Which biaxial strain in the (001) plane gives ZrWMo (Imma) a volume per atom of 17.871 Å³, within 0.010 Å³? We address this with PBEsol calculations in GPAW 26.7.0. Calculations are available only at -0.5, 0, +0.5 and +1 %.

We begin with 0 %, which gives 17.952 Å³. The current result is too high. It is known that stretching a crystal usually gives it more volume. This points to −0.5 %, which yields 17.872 Å³. With this result inside the tolerance, the search stops.